The question addressed is which of 9 crystals of four elements reaches a maximum zone-centre phonon frequency without LO shift of 334.28 cm⁻¹, within 20.00 cm⁻¹. The maximum zone-centre phonon frequency without LO shift is obtained candidate by candidate from PET-MAD-S 1.6 calculations in UPET 0.3.1. The candidates and their volume per atom, as known from earlier calculations, are given in the table below.

| candidate | volume per atom (Å³) |
|---|---|
| GaIn2SbAs2 (I-4m2) | 28.479 |
| Ta2NbWO8 (Imm2) | 11.619 |
| MgZn2WO6 (I4/m) | 10.793 |
| Hg4TeSe2S (P3m1) | 30.241 |
| Ti3NbSi2Ge2 (Pmmm) | 15.443 |
| ZnSn2Pb3S6 (P4mm) | 25.054 |
| NaAsNCl (R3m) | 16.076 |
| Ta2GeSnC2 (P3m1) | 17.052 |
| Sc2AlInN4 (Pmmm) | 10.937 |

For crystals of four elements, earlier results indicate that the maximum zone-centre phonon frequency without LO shift is mostly lower where the volume per atom is larger. This trend is used to choose the next candidate.

The first calculation, for Hg4TeSe2S, gives 237.78 cm⁻¹.

Since the result is too low, the search moves to a smaller volume per atom. The candidate GaIn2SbAs2, whose volume per atom is 28.479 Å³, gives 236.26 cm⁻¹.

Contrary to expectation, the result for GaIn2SbAs2 moves away from the target. Since the volume per atom does not account for everything, the search is continued. As the result falls short of the target, the next candidate should have a smaller volume per atom. ZnSn2Pb3S6, at 25.054 Å³, is chosen and yields 338.03 cm⁻¹.

Accordingly, this is the crystal sought, and the search is concluded.